Calculations with WC in SIESTA are performed on one candidate at a time to find which of 11 crystals of space group P3m1 has a density of states near the Fermi level of 0.230 states/eV per atom, within 0.020 states/eV per atom.

Values of the volume per atom are available from earlier calculations for all candidates and are collected in the table below.

```
candidate   volume per atom (Å³)
HfTiNbN3                   10.54
AlInSbN                    21.78
Si2GeC                     15.29
InNi2AuSb                  16.97
InNi2AgSb                  16.97
Ge2Pb5C3                   23.32
VWN2                       11.17
Si7Sn                      21.86
InNi2CuSb                  15.81
Hf3Ti3C4                   13.68
In2Co2NiAu                 14.55
```

Earlier results indicate that, within crystals of space group P3m1, the density of states near the Fermi level mostly falls as the volume per atom rises: those with a larger volume per atom have a lower density of states near the Fermi level. The search was directed on this basis.

1. The search is begun with VWN2, giving 0.854 states/eV per atom.
2. To lower the result, a crystal with a larger volume per atom is selected: Si7Sn (21.86 Å³). Its calculation yields 0.098 states/eV per atom.
3. To raise the result, a crystal with a smaller volume per atom is selected: AlInSbN (21.78 Å³). Its calculation yields 0.230 states/eV per atom.

This crystal is therefore the one that was sought, and the search was concluded after three runs.